The aim is the biaxial strain in the (001) plane at which AlInAs2 (P-4m2) has a density of 4.55 g/cm³, to within 0.01 g/cm³. Calculations use PBE in VASP. Runs are restricted to -1, 0, +1 and +2 %, and the search is confined to these settings.

The search begins at 0 %, with a result of 4.59 g/cm³. It is known that stretching a crystal usually lowers its density. Because the current value is too high, the next run used +2 % and obtained 4.51 g/cm³. A linear estimate puts the target at roughly +1.0 %, so the next run is at +1 %, the closest setting. It gives 4.55 g/cm³. That result is within the tolerance, and the search stops after three runs.